Selecting a crystal by band gap from crystals of four elements

A band gap of 0.582 eV, within 0.100 eV, is the target for a search among 12 crystals of four elements. The calculations use LDA in SIESTA, one candidate after another.

Earlier calculations give the mean nearest-neighbour distance of each candidate:

| candidate | mean nearest-neighbour distance (Å) |
|---|---|
| TaCoIrRu (Pmmm) | 2.647 |
| ZnCdSeS (P3m1) | 2.425 |
| GaAgTeSe (Pm) | 2.666 |
| HfV5CN5 (P3m1) | 2.065 |
| W3MoTe3Se5 (P3m1) | 2.600 |
| Li2CdSiO4 (Pmn2_1) | 1.773 |
| BeCd2HgSe4 (Pmm2) | 2.421 |
| AlAgSeS (Cc) | 2.341 |
| MgZn2In2O6 (R3m) | 1.989 |
| ZrTi2VC4 (C2/m) | 2.124 |
| SrScSi2Sn2 (Amm2) | 2.859 |
| AlGa2BN4 (Pm) | 1.737 |

Earlier results for crystals of four elements show that those with a larger mean nearest-neighbour distance mostly have a smaller band gap. This guides the choice among the candidates.

The calculation for AlGa2BN4 comes first and yields 2.609 eV. The value is too high. With a larger mean nearest-neighbour distance of 2.425 Å, ZnCdSeS is next and gives 0.688 eV. The result is too high. A crystal with a larger mean nearest-neighbour distance follows, W3MoTe3Se5 at 2.600 Å, and gives 0.529 eV. The result lies within the tolerance, so this crystal is the one sought. The search took three runs.